## Which of the crystals of space group C2/c that contain oxygen has the Debye temperature we need

Out of 9 crystals of space group C2/c that contain oxygen, we want the one with a Debye temperature of 197.64 K within 10.00 K. The Debye temperature comes from MACE-MPA-0 calculations in MACE, done candidate by candidate. We have the mean atomic mass for all candidates in hand. Here it is.

```
candidate,mean atomic mass (u)
ScGaO3,32.54
LiZn2O3,30.95
TaNbH2O6,37.19
Ga2Ge2O7,36.06
LaScO3,46.37
GeSnO3,47.87
CaAg2O2,57.56
FeH2SeO5,24.09
Ga2Si2O7,27.96
```

To pick candidates we lean on earlier results for crystals of space group C2/c that contain oxygen: those with a higher mean atomic mass mostly have a lower Debye temperature.

We begin with ScGaO3 and obtain 453.77 K.

That is too high, so next we take a crystal with a higher mean atomic mass: CaAg2O2, whose mean atomic mass is 57.56 u. It gives 184.70 K.

Since we fell short, we look for a lower mean atomic mass. GeSnO3, at 47.87 u, gives 324.35 K.

No crystal was found in this search. The rule we followed, read together with the values calculated so far, puts the mean atomic mass of the wanted crystal between 47.87 u and 57.56 u. We have no untried candidate in that interval, so the search stops. Of everything computed, CaAg2O2 came nearest, with 184.70 K.